The question here is which biaxial strain in the (001) plane gives SiO2 (I-42d) a maximum zone-centre phonon frequency without LO shift of 1105 cm⁻¹, within 1 cm⁻¹. I calculated it with PBE in VASP. The only settings available for runs are -0.5, 0, +0.5 and +1 %.

The first run, at 0 %, gives 1102 cm⁻¹. That is too low, and one run does not show which way to go, so I tried +1 %. It gives 1108 cm⁻¹.

By a straight line through the two latest results the target lies at about +0.50 %. At +0.5 %, the closest available, I get 1105 cm⁻¹. That meets the target: +0.5 %, with 1105 cm⁻¹, after three runs.